Calculations with PET-OMat-S in UPET 0.3.1 are run on one candidate at a time to find which of 14 crystals of three elements has a density of 5.8 g/cm³, within 0.3 g/cm³.

Known values of mean atomic mass for all candidates are as follows.

```
candidate	structure	mean atomic mass (u)
Sn3Pb5Se8	P2/m	126
V3AlC2	P6_3/mmc	34
Al6CoRu3	P3m1	52
LiTaS3	R3c	57
CoNi6Pt	P4/mmm	76
AlCo2Rh	Pmmm	62
LaY3Al8	I-42d	52
YIn3N4	Cmmm	61
B2AsN	Cm	28
TaWMo	Fmm2	154
Pb5Te2S3	I-4m2	139
Co2CuAg	P-6m2	72
Al3CuRu2	Cmmm	58
Si2GeSn	P3m1	62
```

Earlier results suggest that, within crystals of three elements, the density is mostly higher where the mean atomic mass is higher. This informs the next choice.

The first candidate is Co2CuAg, with a density of 9.2 g/cm³.

That is too high. The next candidate has a lower mean atomic mass: B2AsN (28 u), which gives 4.4 g/cm³.

The straight line through the two latest results meets the target at a mean atomic mass near 41 u. The next candidate, V3AlC2 (34 u), returns 5.1 g/cm³.

The last result is too low, so a crystal with a higher mean atomic mass comes next: Al6CoRu3, at 52 u. It gives 5.7 g/cm³.

The search ends with this crystal, which meets the target after four runs.